Searching crystals of four elements for a given density

We have 12 crystals of four elements and want the one whose density is 4.5 g/cm³, give or take 0.1 g/cm³. Using r2SCAN in GPAW, we compute the density candidate by candidate. Here are the candidates with their known mean atomic mass:

```
candidate,mean atomic mass (u)
PtGeTeSe (P4/mmm),119
ZnHgTeSe (R3m),118
Zn2InCuS4 (I-42m),55
GaIn3Te2Se2 (F222),103
TiGe4SnO12 (C2),36
NbCu3S2O2 (Cmm2),47
CoCu2SiS4 (I-42m),43
CoNiRuSi6 (Imm2),43
NaLaPb2O6 (P4/mmm),67
BaCaTi2O6 (P4/mmm),37
Ti3TaNb2C6 (P2/m),49
Al2InAs2N (I-4m2),55
```

We can use a trend from earlier results. For crystals of four elements, the density is mostly higher where the mean atomic mass is higher. The first candidate is NaLaPb2O6, and its density comes out as 7.5 g/cm³. Since the result is above the target, we pick BaCaTi2O6, with a lower mean atomic mass of 37 u. Result: 5.0 g/cm³. That is too high, so next we take a crystal with a lower mean atomic mass: TiGe4SnO12, whose mean atomic mass is 36 u. It gives 4.5 g/cm³. That is within the tolerance, so the search is over.